# Matching a wanted band gap within crystals of space group Cm: a computational search

We search 10 crystals of space group Cm for one with a band gap of 0.500 eV (to within 0.020 eV), calculating candidates one by one with revTPSS in VASP 6.6.1. The geometries used here come from earlier relaxations with PBE+D3(BJ). The mean atomic mass is already known for each candidate and is listed below.

| candidate | mean atomic mass (u) |
|---|---|
| Bi4TeSe3S2 | 126.46 |
| ReMo2S6 | 63.39 |
| LaNbS4 | 60.01 |
| Ga3In3Te2Se4 | 93.73 |
| Bi4TeSe2S3 | 121.76 |
| Zr2Se3S | 75.24 |
| ReMo3TeS7 | 68.84 |
| Sb3AsTe3Se3 | 105.99 |
| Bi4TeSeS4 | 117.07 |
| ScSb3Te3Se3 | 102.99 |

Since earlier results for crystals of space group Cm mostly pair a higher mean atomic mass with a larger band gap, we choose candidates accordingly.

1. Our first calculation, for Bi4TeSeS4, yields 0.460 eV.
2. Since the value falls short, we try Bi4TeSe2S3, whose mean atomic mass is higher at 121.76 u. It gives 0.486 eV.

With this result the crystal meets the target of 0.500 eV, and we stop after two runs.